**Finding the strain along [100] under uniaxial stress that gives NiPtRu2 (P4/mmm) its wanted volume per atom**

For NiPtRu2 (P4/mmm), we search for the strain along [100] under uniaxial stress that brings the volume per atom to 13.16 Å³, within 0.01 Å³. Each run uses PBEsol in VASP 6.6.1. Only the settings -2.4, -1.2, 0, +1.2 and +2.4 % are available for a run, and the search stays within them.

The search begins at 0 %, which gives 13.11 Å³.

The current result is too low. Since stretching a crystal usually gives it more volume, the next run moves to +2.4 %, which gives 13.22 Å³.

From a straight line through the last two points, the target lies at about +1.1 %. The nearest setting, +1.2 %, gives 13.16 Å³.

The search ends here, since the result matches 13.16 Å³ within the tolerance.